The goal here is to find, among 12 crystals that contain tellurium, one with a minimum direct gap of 0.380 eV, within 0.050 eV. Candidates were calculated one after another with PBEsol in VASP. The crystal structures were relaxed beforehand with PBE, a different method from the one used for the values here.

For each candidate the mean atomic mass is already known. It is listed here.

```
candidate            mean atomic mass (u)
CsKTeCl6 (F-43m)                     56.9
Ge2SnTeSe2 (P3m1)                    91.6
Al2Te3 (P6_1)                        87.4
Cd6Te2SeS3 (P31m)                    92.1
CdPbTeS (R3m)                       119.8
B2Te5 (I4/m)                         94.2
Ga4Tl4TeSe6S (Amm2)                 108.1
Sn4PbTe4Se (I4mm)                   127.1
Zn3Te2S (I-4m2)                      80.6
MgZn2Te3 (P3m1)                      89.6
Pb3TeSe2 (Immm)                     151.2
Cd6Te3Se2S (Cm)                     103.9
```

Earlier data on crystals that contain tellurium point the way here. Those with a higher mean atomic mass mostly show a smaller minimum direct gap.

First in line is Al2Te3. Its minimum direct gap is 1.479 eV.

Above the target, so the search turns to a higher mean atomic mass. For CdPbTeS, with a mean atomic mass of 119.8 u, the result is 0.823 eV.

A straight-line estimate through the last two results lands at a mean atomic mass of about 141.7 u. Since Pb3TeSe2, at 151.2 u, is closest among the rest, it was run next and gave 0.351 eV.

So this is the crystal we were after, and no further candidates need checking.